Goal: among 12 crystals of three elements, one with a minimum direct gap of 4.169 eV, within 0.200 eV. Candidates run one by one with HSE06@PBE in GPAW 26.7.0. The input structures are r2SCAN relaxed structures. Candidates and their known mean atomic mass:

```
candidate         mean atomic mass (u)
LiBiI4 (Imma)                   120.59
NaHO (P2_1/m)                    13.33
Re2MoSe4 (P1)                   112.04
Si2GeO6 (C222)                   24.98
ZnBe2F6 (C222)                   21.93
Sr3As2O8 (R-3m)                  41.59
SiBi12O20 (I23)                  86.54
Hf2N2O (C2/m)                    80.20
TaNO (P2_1/c)                    70.32
SiGeO4 (P2_1/c)                  27.45
LaYO3 (Cm)                       55.16
Cs2SnCl6 (Fm-3m)                 66.36
```

Earlier results for crystals of three elements show that those with a higher mean atomic mass mostly have a smaller minimum direct gap. This guides the choice.

Start with ZnBe2F6. Its minimum direct gap is 8.437 eV. The result is too high, so Re2MoSe4 follows, its mean atomic mass higher at 112.04 u. Result 1.835 eV. Linear estimate from the last two results: mean atomic mass about 80.18 u. Closest remaining is Hf2N2O, at 80.20 u, giving 3.502 eV. The last two results, joined by a straight line, reach the target at a mean atomic mass of approximately 67.46 u. The next candidate is therefore Cs2SnCl6 (66.36 u), giving 4.043 eV. This crystal lies within tolerance of the target, and the search is complete.